For Zn4CdS5 (P3m1), the biaxial strain in the (0001) plane is sought at which the in-plane stress comes to -3.061 GPa within 0.300 GPa. The runs use PBEsol in VASP 6.6.1. Calculations are available only at the following settings: -2, -1, +1 and +2 %.

The first run, at +2 %, gives 2.546 GPa. The result is too high, and because more stretching needs more tensile stress, the next setting is +1 %. It yields 1.307 GPa. By a linear estimate, the target lies at about -2.5 %. The next run uses the nearest available setting, -2 %, and gives -2.919 GPa. The value falls inside the tolerance around the target, -3.061 GPa, and the search ends.

The table lists each of these runs in sequence.

| strain (%) | in-plane stress (GPa) |
|---|---|
| 2 | 2.546 |
| 1 | 1.307 |
| -2 | -2.919 |